## Tuning the density of SiGe3Sn2N8 (Cm) through the biaxial strain in the (001) plane

To find the biaxial strain in the (001) plane that gives SiGe3Sn2N8 (Cm) a density of 6.42 g/cm³ (within 0.01 g/cm³), I ran UPET 0.3.1 with PET-OMAD-S at several settings. The calculations can only be done at 0, +0.5, +1 and +1.5 %, so those are the values to pick from.

I began with a run at 0 %. It came out at 6.57 g/cm³. So far the value is too high. Since stretching a crystal usually lowers its density, the next setting should be +1 %. It gives 6.47 g/cm³. A straight line through the last two runs reaches the target at about +1.50 %. The nearest available setting is +1.5 %. It gave 6.42 g/cm³. This lies within the tolerance of the target. The search took three runs.